The pressure that brings the lattice parameter c of Cd3Cu3P4 (P-42m) to 5.60 Å ± 0.01 Å is sought, using PBE in SIESTA 5.4.2. Only the following settings are available for runs: 0, 2, 4, 6 and 8 GPa.

Starting at 0 GPa gives 5.75 Å.

The current value is too high, and pressure usually shortens the lattice parameters. The search therefore moves to 4 GPa. The result there is 5.65 Å.

The last two runs, joined by a straight line, meet the target at roughly 6.0 GPa. The next run is at 6 GPa: 5.60 Å.

With this result inside the tolerance, the search ends. It took three runs.